At what strain along [001] under uniaxial stress does the transverse strain of HfTiNb2O8 (Cmm2) reach 0.77 %, to within 0.10 %? This is answered with a series of MACE-MPA-0 calculations in MACE. Only the settings -3, -1.5, +1.5 and +3 % are available for runs in this workflow.

The first run, at -1.5 %, gives 0.57 %. At this point the result is too low. It is known that a crystal that is stretched in one direction usually shrinks across it, so the search moves to -3 %, obtaining 1.12 %. Between -3 % and -1.5 %, which are neighbours among the available settings, the result passes through 0.77 % without either run landing within the tolerance. The closest result is 0.57 %, from -1.5 %. Interpolating linearly gives an estimate of about -2.0 %.